## Finding the pressure at which Al2GaBN4 (Pm) attains a chosen minimum direct gap

Using PBE in the unnamed code, I searched for the pressure at which the calculated minimum direct gap of Al2GaBN4 (Pm) equals 3.18 eV to within 0.02 eV. Calculations can be carried out only at the following settings: 0, 3, 6 and 12 GPa.

I began at 3 GPa and obtained 3.28 eV.

With the result above the target and no direction yet known, I tried 12 GPa next, which gave 3.54 eV.

From a linear estimate through the last two points, the target should lie at roughly −0.5 GPa. I chose 0 GPa as the nearest available setting, which gave 3.18 eV.

This is close enough to 3.18 eV to fall within the tolerance, so no further runs were needed.

All runs described above are collected below in the order in which they were made.

```
pressure (GPa)  minimum direct gap (eV)
3                                  3.28
12                                 3.54
0                                  3.18
```